Mean nearest-neighbour distance of AgW (CsCl type) as a function of pressure

Calculations with CP2K 2026.2 at the rev-vdW-DF2 level are used to find the pressure at which AgW (CsCl type) has a mean nearest-neighbour distance of 2.771 Å ± 0.002 Å. No runs are provided outside the set 0, 2, 4 and 8 GPa.

At 0 GPa, the first calculation yields 2.780 Å. Value so far: too high. Physically, pressure usually brings the atoms closer together. The search therefore moves to 4 GPa, with the result 2.762 Å. From the last two points, a straight line predicts the target at about 2.0 GPa. Running at 2 GPa, the nearest available value, gives 2.771 Å. That lies within the tolerance, so no further runs are made.